We searched 12 crystals of four elements for a formation energy of −1.278 eV/atom within 0.040 eV/atom, calculating one candidate at a time with PBEsol in VASP. Each candidate's mean nearest-neighbour distance, from earlier calculations:

```
candidate	mean nearest-neighbour distance (Å)
Ti6VSiC4 (P-6m2)	2.1992
WMoS3O (Amm2)	2.1915
Mg2CdSe2S (Imm2)	2.4996
KLiH2O2 (P-4m2)	1.4818
NbFeSe2O2 (Cmmm)	2.1589
K2MnAgF6 (Fm-3m)	2.1891
Al2GaAs2P (P1)	2.4072
TiCoNiSi6 (P3m1)	2.3156
Ta2Nb4AsP5 (Imm2)	2.5214
NaAgB2Se4 (I422)	2.2564
Cd2Si2Sb3As (C2)	2.5279
Zn3CdSeS3 (Pm)	2.3563
```

Among crystals of four elements, a larger mean nearest-neighbour distance has mostly gone with a higher formation energy in earlier results. The choice follows this.

Starting with Al2GaAs2P, the formation energy comes out as −0.423 eV/atom. Too high. Next is NbFeSe2O2, with the smaller mean nearest-neighbour distance of 2.1589 Å, giving −1.174 eV/atom. Since the value is too high, we pick KLiH2O2 with its smaller mean nearest-neighbour distance (1.4818 Å) and obtain −1.274 eV/atom. The result is within tolerance, so this is the crystal sought, and the search ends after three runs.